### The biaxial strain in the (10-10) plane that brings AlN (wurtzite) to a chosen band gap

At what biaxial strain in the (10-10) plane does the band gap of AlN (wurtzite) reach 4.043 eV, within 0.010 eV? Calculations with LDA in Quantum ESPRESSO answer the question. Before these calculations, the structures had already been relaxed with PBEsol. The calculations could be run only at -1.6, -0.8, 0, +0.8 and +1.6 %.

We start at 0 %. The result is 4.175 eV.

Too high, then. One point alone does not reveal the direction, so the next run is at +1.6 %. It returns 4.043 eV.

This meets the target closely enough, and the search ends.